The goal is a mean nearest-neighbour distance of 2.13 Å, within 0.02 Å, and the candidates are 13 crystals of four elements. Calculations with MACE-MPA-0 in MACE are done for one candidate at a time.

Each candidate's mean atomic mass is already available and is shown in the table below.

```
candidate,structure,mean atomic mass (u)
Ti2GeSnO8,P-1,35
Zr3HfRu2N6,P-3m1,62
HfTiSi2O8,I-4m2,34
Zn5CdSe3S3,P3m1,64
Ba2ZrHfO6,Fm-3m,64
YTiAl2O6,P4/mmm,29
TiNbV2O8,Cmmm,31
ZrTaSiN,R3m,79
BaCaTi2O6,I-42m,37
RuSnPb2O6,C2/m,73
YScIn2N4,I-4m2,52
Sc3GaIn2N6,R3,43
CdCu2SiO4,Ama2,41
```

The selection is guided by a trend seen in earlier results for crystals of four elements: a higher mean atomic mass mostly comes with a larger mean nearest-neighbour distance.

1. We start with HfTiSi2O8, which gives 1.71 Å.
2. This is too low, so the next candidate has a higher mean atomic mass: Zn5CdSe3S3, whose mean atomic mass is 64 u. It gives 2.43 Å.
3. A straight line through the last two results puts the target at a mean atomic mass of about 51 u. Of the candidates left, YScIn2N4 comes nearest, at 52 u, and it gives 2.29 Å.
4. A linear estimate from the last two results places the target near a mean atomic mass of 38 u. The closest remaining candidate is BaCaTi2O6 (37 u), which gives 2.12 Å.

With this result, the search for a crystal near 2.13 Å is complete.